This part of the data set records a search for the strain along [100] under uniaxial stress that brings the transverse strain of InBr (Cmcm) to 0.41 %, to within 0.08 %, using calculations with rev-vdW-DF2 in VASP. Runs can be carried out at -2, -1, +1 and +2 % and at no other settings.

The search begins at +2 %, where the result is -0.76 %. The result up to here was too low. Given that a crystal that is stretched in one direction usually shrinks across it, the appropriate next setting was -1 %, and it gave 0.36 %. That result lies close enough to the target of 0.41 %, and no further runs were needed.